We seek the thickness of a film with (11-20) faces at which the mean nearest-neighbour distance of Be2CdHgS4 (P3m1) comes to 2.226 Å, within 0.002 Å. Each run is a calculation with PET-MAD-S 1.6 in UPET. The settings open to calculation are 3.7, 5.6, 7.5 and 9.3 Å.

At 7.5 Å, the calculation yields 2.212 Å. The first result is too low. A second run at 5.6 Å is needed to see the trend, and it gives 2.208 Å. The value moved away from the target. We therefore turn to 9.3 Å, on the other side, which yields 2.226 Å. This lies within the tolerance. The search ends here.

For reference, the next table records every run in this section. The rows follow the order in which the runs were made.

| thickness (Å) | mean nearest-neighbour distance (Å) |
|---|---|
| 7.5 | 2.212 |
| 5.6 | 2.208 |
| 9.3 | 2.226 |